This part of the data set looks for a crystal among 12 crystals that contain carbon whose density of states near the Fermi level is 0.42 states/eV per atom, to within 0.02 states/eV per atom. Candidates are calculated one after the other with LDA in SIESTA. The crystal structures used here had already been relaxed with rev-vdW-DF2 before these calculations were run.

The following table lists the candidates together with their mean atomic masses, which were available beforehand.

\begin{tabular}{lrr}
\hline
candidate & structure & mean atomic mass (u) \\
\hline
Si2GeC3 & P3m1 & 27.5 \\
Tl2HgC2 & P-3m1 & 126.7 \\
Zr2Si3Sn2C3 & P3m1 & 54.0 \\
Si3C2 & R3m & 21.7 \\
Si3SnC2 & P3m1 & 37.8 \\
B2TeC & R3m & 40.3 \\
GePb2C3 & P3m1 & 87.2 \\
ZrSi2SnC2 & P3m1 & 48.4 \\
Si3Ge2Sn2C3 & P3m1 & 50.3 \\
Si3Ge2Sn2C3 & R3m & 50.3 \\
GeAs2CS5 & P3m1 & 43.9 \\
MgTl2C2 & P-3m1 & 91.4 \\
\hline
\end{tabular}

For crystals that contain carbon, earlier results show that the mean atomic mass and the density of states near the Fermi level mostly rise together, with a higher mean atomic mass usually meaning a higher density of states near the Fermi level. This pattern guided which candidates were tried.

A first calculation, for Tl2HgC2, returns 0.55 states/eV per atom. To bring the value down, the search turns to MgTl2C2, which has a lower mean atomic mass of 91.4 u. Its result is 0.41 states/eV per atom. That result matches the target of 0.42 states/eV per atom, so this crystal is the one that was sought.